Finding the pressure for a target lattice parameter b in TaNbO4 (Cmmm)

At which pressure does the lattice parameter b of TaNbO4 (Cmmm) reach 6.998 Å, within 0.004 Å? We answer this with MACE-MPA-0 calculations in MACE. Only the settings 0, 2.5, 5 and 10 GPa are available for runs.

We start at 0 GPa and obtain 7.022 Å.

The current result is too high, and pressure usually shortens the lattice parameters. The search therefore moves to 2.5 GPa and obtains 7.001 Å.

The search ends at 2.5 GPa with 7.001 Å, matching 6.998 Å, after two runs.